We want to find the thickness of a film with (001) faces at which the net spin moment per atom of CrB (Cmcm) reaches 0.178 μB, within 0.006 μB. We answer this with calculations using rev-vdW-DF2 in VASP. Before these calculations, the structures had been relaxed with a different method, PBEsol. The runs are limited to 4.3, 5.8, 7.2 and 8.7 Å.

We begin with a run at 4.3 Å. It gives 0.296 μB. The search started at one end of the range, and the result was too high. That leaves only the settings on one side. I chose 7.2 Å for the next run. The result was 0.257 μB. The direction was right, but the step was too small. A run at 8.7 Å, further along, gives 0.180 μB. So the target of 0.178 μB is met within the tolerance. It took three runs.

Table of all runs, in the order they were carried out:

| thickness (Å) | net moment per atom (μB) |
|---|---|
| 4.3 | 0.296 |
| 7.2 | 0.257 |
| 8.7 | 0.180 |